Strain along [010] under uniaxial stress and the volume per atom of Re3B (Cmcm)

The search described here concerns the strain along [010] under uniaxial stress at which the volume per atom of Re3B (Cmcm) attains 12.56 Å³, allowing a deviation of 0.01 Å³. It relies on calculations with PBE, run in the unnamed code. Only the settings 0, +1, +2 and +3 % are accessible to calculation.

The first run, at +2 %, gives 12.61 Å³. It is known that stretching a crystal usually gives it more volume. As the value at this stage is too high, the search proceeds to 0 %, which gives 12.52 Å³. According to a linear estimate from the last two runs, the target lies at about +0.9 %. The calculation is carried out at +1 %, the nearest available setting, and produces 12.56 Å³. This value lies within the tolerance, and the search concludes.